The goal was to find, among 12 crystals of space group Pmm2, a crystal with a density of 4.647 g/cm³, give or take 0.200 g/cm³. Candidates were calculated one by one with PBEsol in VASP 6.6.1. Before the search, the mean atomic mass was on hand for all candidates:

```
candidate   mean atomic mass (u)
BaPbPBr                   113.85
PdPtTeS                   115.29
Ti2WMoSi4                  60.98
AlIn3As2P2                 72.90
Zn4SeS3                    54.58
Sn5C3                      78.70
Pt8SiGe3                  150.55
TaNbV2O8                   41.98
TiTaSi2                    71.25
Zn5Cd3                     83.02
Ge2SeS                     64.07
NbW3Si4                    94.60
```

This rule held for crystals of space group Pmm2 in earlier results: those with a higher mean atomic mass mostly had a higher density. It shaped the order of the search.

The first candidate was TiTaSi2, with a density of 7.972 g/cm³. Since the value was above the target, TaNbV2O8 was tried next, with a lower mean atomic mass of 41.98 u. The result was 3.944 g/cm³. A straight line through the last two results put the target at a mean atomic mass of about 47.09 u. Of the remaining candidates, Zn4SeS3 came nearest, with 54.58 u, and it gave 4.535 g/cm³. The match was close enough to 4.647 g/cm³, and the search among the crystals ended with this one.